This search goes through 8 crystals with the rutile structure, calculating one Drude plasma energy at a time with r2SCAN in the unnamed code, until one comes within 0.03 eV of 3.90 eV.

For each candidate we already have the volume per atom from previous calculations:

| candidate | volume per atom (Å³) |
|---|---|
| Ti2N | 12.3 |
| RhO2 | 10.4 |
| Mo2N | 12.4 |
| Si2N | 22.9 |
| RuO2 | 10.4 |
| TiH2 | 8.2 |
| IrO2 | 10.6 |
| OsO2 | 10.6 |

In earlier results for crystals with the rutile structure, the volume per atom and the Drude plasma energy mostly rise together, so a larger volume per atom points to a higher Drude plasma energy. This guides the choice.

The search starts with RhO2, which gives 3.69 eV.

Too low. The next choice is Ti2N, with a larger volume per atom of 12.3 Å³, and it yields 3.91 eV.

Since this is close enough to 3.90 eV, we have found the crystal and stop here after two runs.